## Screening crystals with the cubic perovskite structure by formation energy

The search covers 8 crystals with the cubic perovskite structure. The goal is a formation energy of -2.2911 eV/atom within 0.0500 eV/atom, calculated for each candidate in turn with WC in Quantum ESPRESSO. We start from known values. The next table gives the volume per atom of each candidate from earlier work.

```
candidate	volume per atom (Å³)
NiBiO3	10.752
BaTiO3	12.633
YCuO3	10.467
TiSnO3	11.899
LaCuO3	11.216
SrTiO3	11.833
TiGeO3	11.350
PbTiO3	12.052
```

The choice follows a trend from earlier results for crystals with the cubic perovskite structure. Where the volume per atom is larger, the formation energy is mostly lower. NiBiO3 comes first, with a formation energy of -0.9264 eV/atom. Too high, so you choose PbTiO3, whose volume per atom is larger at 12.052 Å³. The calculation gives -2.3740 eV/atom. A linear estimate from the last two results points to a volume per atom near 11.978 Å³. The closest remaining candidate is TiSnO3 (11.899 Å³), which yields -2.2885 eV/atom. That matches the target of -2.2911 eV/atom, and the search ends after three runs.